**Tuning the density of CsCdCl3 (cubic perovskite) through the pressure**

The question here is which pressure brings the density of CsCdCl3 (cubic perovskite) to 3.90 g/cm³ within 0.01 g/cm³. It is answered with PET-OMat-S calculations in UPET. The choice is limited to 0, 0.5, 1 and 1.5 GPa, because runs were possible only at these settings.

The search begins at 1.5 GPa, and the result there is 4.03 g/cm³. Up to this point the value was too high. It is known that pressure raises the density, so the search moved to 0.5 GPa and obtained 3.92 g/cm³. The direction was right, but the step was too small. A run further on, at 0 GPa, gives 3.86 g/cm³. Both 0 GPa and 0.5 GPa miss the target of 3.90 g/cm³, one from above and one from below, and no setting lies between them. The closer one is 0.5 GPa, which gave 3.92 g/cm³. Drawing a straight line between the two results gives about 0.33 GPa for the target.